Which of 10 crystals of three elements has a bulk modulus of 51 GPa, within 9 GPa? I calculate the bulk modulus with PET-OMat-S in UPET 0.3.1, one candidate at a time. Earlier calculations provide the mean nearest-neighbour distance for each candidate, as follows.

```
candidate          mean nearest-neighbour distance (Å)
LiAgCl2 (P3m1)                                   2.441
FeNiSi4 (P4/mmm)                                 2.319
Ni2RuSi6 (I4/mmm)                                2.370
La4BiSb3 (Pm-3m)                                 3.289
Fe3NiB4 (Pm)                                     1.962
CdHg4S5 (I-4m2)                                  2.589
TaVC2 (P3m1)                                     2.022
MnCoB2 (Pmn2_1)                                  1.975
Li18Si5Ge3 (P3m1)                                2.548
Ti3Al2Mo3 (R32)                                  2.578
```

Among crystals of three elements, those with a larger mean nearest-neighbour distance have mostly shown a lower bulk modulus in earlier results. I relied on this when selecting candidates.

1. I start with FeNiSi4, whose bulk modulus comes out at 144 GPa.
2. To bring the value down, I pick Ti3Al2Mo3, with a larger mean nearest-neighbour distance (2.578 Å), and get 149 GPa.
3. Contrary to the rule of thumb, Ti3Al2Mo3 took the value further from the target. The mean nearest-neighbour distance clearly does not decide everything, and I go on. Since the value is above the target, I choose La4BiSb3, whose mean nearest-neighbour distance is larger at 3.289 Å. Its result is 47 GPa.

It matches the target of 51 GPa, so the search ends with this crystal.